## Screening crystals that contain aluminium for a target shear modulus

Among 13 crystals that contain aluminium, we searched for one with a shear modulus of 42.4 GPa, within 3.0 GPa, calculating one candidate at a time with UPET 0.3.1 at the PET-OMat-S level. For each candidate, the table below gives the formation energy obtained in earlier calculations.

```
candidate           formation energy (eV/atom)
NbAl3Ni2 (P4/mmm)                      -0.5554
NbAlCoNi (P4mm)                        -0.3970
AlIn2AsN4 (Pm)                         -0.0969
Al4In2As3P3 (Cm)                       -0.4242
Y2Al4GaInN8 (C2/m)                     -0.8817
GaAlSb2 (P2/m)                         -0.0399
Al2Co (Fddd)                           -0.4206
AlB4PN4 (R3m)                          -0.6992
AlP (rock salt)                        -0.3447
NaAl2AgTe4 (I-4)                       -0.5139
Al6NiCu2Ru3 (Cmmm)                     -0.5779
Al4In3As4P3 (R3m)                      -0.3711
Al4Ni2AgRu (R-3m)                      -0.4778
```

For crystals that contain aluminium, earlier results indicate that the shear modulus is mostly lower where the formation energy is higher. We use this to guide the choice.

The first candidate is Al6NiCu2Ru3, with a calculated shear modulus of 91.1 GPa. As the result is too high, AlP was taken next because of its higher formation energy, -0.3447 eV/atom, and it gives 53.9 GPa. The value lies above the target, and the next candidate, AlIn2AsN4, has a higher formation energy of -0.0969 eV/atom. It yields 40.3 GPa. This matches the target of 42.4 GPa within the tolerance, so this crystal is the one in question.